Dependence of the Young's modulus of PbTiO3 (P4mm) on pressure

The pressure is sought at which PbTiO3 (P4mm) has a Young's modulus of 233 GPa, with a tolerance of 6 GPa. Calculations with PBEsol in Quantum ESPRESSO 7.5 decide the question. Calculations are available only at the following settings: 0, 4, 8 and 12 GPa.

Run 1: at 0 GPa, result 121 GPa.
With 8 GPa, the next run gives 211 GPa. This setting was chosen because the first run, made at the outermost available setting, gave a value below the target, which leaves settings on one side only.
The change was in the correct direction but too small. Continuing to 12 GPa gives 237 GPa.
The result, 237 GPa at 12 GPa, lies within the tolerance. The search ends after three runs.